A crystal with a lattice parameter a of 4.88 Å, within 0.07 Å, is sought among 10 crystals of space group Pa-3. One candidate at a time is calculated with AM05 in SIESTA.

Below, each candidate is listed with its known mean atomic mass.

```
candidate,mean atomic mass (u)
AlSb,74.4
FeS2,40.0
NiS2,40.9
NbAs2,80.9
RuSe2,86.3
RuTe2,118.8
AlAs,51.0
RuS2,55.1
ZnO2,32.5
MnS2,39.7
```

Among crystals of space group Pa-3, a higher mean atomic mass mostly goes with a larger lattice parameter a. This is known from earlier results. We use it to choose the next candidate.

1. Starting with RuSe2, the result is 5.96 Å.
2. Since the value is too high, AlAs is taken next for its lower mean atomic mass of 51.0 u. The result is 6.98 Å.
3. Against expectation, the result for AlAs is further from the target. The mean atomic mass gives only a rough guide. Since the value is too high, ZnO2 is taken next for its lower mean atomic mass of 32.5 u. The result is 4.88 Å.

This value is within the tolerance. The search ends with this crystal, after three runs.